**Locating the biaxial strain in the (001) plane at which CuSbS2 (Pnma) attains a required mean nearest-neighbour distance**

At which biaxial strain in the (001) plane does the mean nearest-neighbour distance of CuSbS2 (Pnma) come to 2.3468 Å within 0.0008 Å? This was determined from a series of PBE calculations performed with VASP 6.6.1. Runs are available at -0.8, 0, +0.8 and +1.6 % and at no other settings.

Starting at 0 %, we obtain 2.3526 Å.

The current value is too high. As stretching a crystal usually moves its atoms apart, the appropriate next setting is -0.8 %, and this yields 2.3473 Å. This lies within the tolerance, and the search ends here.